# Finding the strain along [100] under uniaxial stress that gives SrZrGaSb (Amm2) a desired Fermi velocity

For SrZrGaSb (Amm2), the strain along [100] under uniaxial stress is sought at which its Fermi velocity comes to 3.579 ×10⁵ m/s, within 0.009 ×10⁵ m/s, by means of PBE calculations performed with VASP. Calculations are available only at -2, -1, 0, +1 and +2 %, so the answer can be given only in terms of these settings.

Starting at −2 %, the first run returns 3.409 ×10⁵ m/s.

The opening run used a setting at the limit of the range, and its value turned out to be too low. This left only one side of the range open, so the search moved on to 0 %, where the value was 3.418 ×10⁵ m/s.

The direction was right but the step was too small, so the search moves on to +2 %, where the result is 3.585 ×10⁵ m/s.

This lies within the tolerance of the target, and the search therefore ends here.